This section searches 12 crystals that contain oxygen for one with a mean nearest-neighbour distance of 1.6872 Å, to within 0.0200 Å. Candidates are calculated one at a time with SevenNet-0+D3(BJ) in SevenNet. For all candidates the mean atomic mass is available in advance, as shown below.

```
candidate  structure  mean atomic mass (u)
ZnSnO3           R3m                    46
SiGeO4        C222_1                    27
GaInCu2O4       Pmma                    47
Li2SiO3       Cmc2_1                    15
MgSnO3           R-3                    38
CdCO3           R-3c                    34
HfTi2SiO8       C2/m                    36
SrTeO3        P2_1/m                    53
TeO2            Pbca                    53
RbCdCO3F       P-6m2                    40
SnSiO4         P-6m2                    35
SbPO4         P2_1/m                    36
```

Among crystals that contain oxygen, earlier results show that those with a higher mean atomic mass mostly also have a larger mean nearest-neighbour distance. This trend guided the choice of candidates.

The first calculation is made for GaInCu2O4 and gives 1.9066 Å. This is too high, so a crystal with a lower mean atomic mass is tried next: CdCO3, whose mean atomic mass is 34 u. It gives 1.5011 Å. A linear estimate from the two most recent results places the target near a mean atomic mass of 40 u. Among the crystals left, RbCdCO3F, with 40 u, is closest and yields 1.8014 Å. By a linear estimate from the last two runs, the target lies at a mean atomic mass of about 38 u. The calculation for the nearest remaining candidate, MgSnO3 with 38 u, gives 2.0518 Å. For MgSnO3, the value moved away from the target rather than towards it. The mean atomic mass therefore does not determine the outcome on its own, and the search goes on. With the result too high, SnSiO4 is chosen next for its lower mean atomic mass of 35 u. It gives 1.6910 Å. This value meets the target within the tolerance, so this crystal is the one being looked for.